One candidate at a time, the formation energy of 10 crystals that contain titanium is calculated with PBE in CP2K 2026.2 until one comes to -0.8871 eV/atom within 0.1000 eV/atom. Below is the mean nearest-neighbour distance of each candidate, taken from earlier calculations.

```
candidate,structure,mean nearest-neighbour distance (Å)
ZrTiO4,R-3m,2.11
Hf2TiC3,P-3m1,2.25
TiO2,P4_2/nmc,1.90
ZrTi6TaSi8,Pmm2,2.63
Ti2CoMo,P2/m,2.58
Ti2RuSeS2,C2,2.43
SrHfTiPbO6,Pmmm,2.17
Ti3WSi4,Pmmm,2.57
HfTiPb2O6,P4/m,2.15
Ti4Si3Ge,Pmmm,2.62
```

Earlier results suggest that, within crystals that contain titanium, the formation energy is mostly higher where the mean nearest-neighbour distance is larger. This informs the next choice.

The first candidate is Ti4Si3Ge, with a formation energy of -0.5055 eV/atom. Too high, so the search moves to a smaller mean nearest-neighbour distance and takes Ti2CoMo, with 2.58 Å. The result is -0.0790 eV/atom. Against the rule of thumb, Ti2CoMo lands further from the target. The mean nearest-neighbour distance alone does not decide the outcome, and the search goes on. As the value is above the target, Ti2RuSeS2 is chosen next for its smaller mean nearest-neighbour distance of 2.43 Å. It yields -0.8638 eV/atom. This crystal is the one sought, and the search ends.